Target: a volume per atom of 11.18 Å³, within 0.20 Å³, among 12 crystals that contain nickel. Method: SevenNet-l3i5 in SevenNet, one candidate per run.

The following table lists the candidates with their mean atomic mass, which is known beforehand.

| candidate | mean atomic mass (u) |
|---|---|
| Ni3Ru5Ge4 (Pmm2) | 81 |
| AlNi3 (Cu3Au type) | 51 |
| Zr4Ni3P8 (P-4m2) | 53 |
| NiCu (Cmmm) | 61 |
| NiPdTe4 (C2/m) | 113 |
| MnNiSb (I-4m2) | 78 |
| NiCu3 (Pmmm) | 62 |
| Hf2NiRu (Heusler) | 129 |
| TaAl2Ni (I-4m2) | 73 |
| Al3Ga3Ni2Pt2 (Pm) | 80 |
| Co3Ni7PdPt (Pmmm) | 74 |
| CdNi2Ru (Heusler) | 83 |

For crystals that contain nickel, earlier results suggest that the mean atomic mass and the volume per atom mostly rise together. Candidates with a higher mean atomic mass are therefore expected to have a larger volume per atom. Starting with NiCu3, the calculated volume per atom is 11.45 Å³. The result lies above the target, which points to a lower mean atomic mass. The next candidate is NiCu, with 61 u, and it gives 11.26 Å³. The deviation is within the tolerance. The crystal sought has therefore been found after two runs.